**Finding the strain along [100] under uniaxial stress that gives KFe2As2 (I4/mmm) a target uniaxial stress**

The aim here is to find the strain along [100] under uniaxial stress at which KFe2As2 (I4/mmm) has a uniaxial stress of 0.259 GPa, within 0.050 GPa, using PBEsol calculations in VASP 6.6.1. Calculations can be carried out only at -1, -0.5, +0.5 and +1 %, so any answer is restricted to these settings.

The first run, at -0.5 %, gives -0.254 GPa.

At this point the result is too low. It is known that more stretching needs more tensile stress, so the search moves to +0.5 %, obtaining 0.238 GPa.

The result is close enough to 0.259 GPa, and the search stops here after two runs.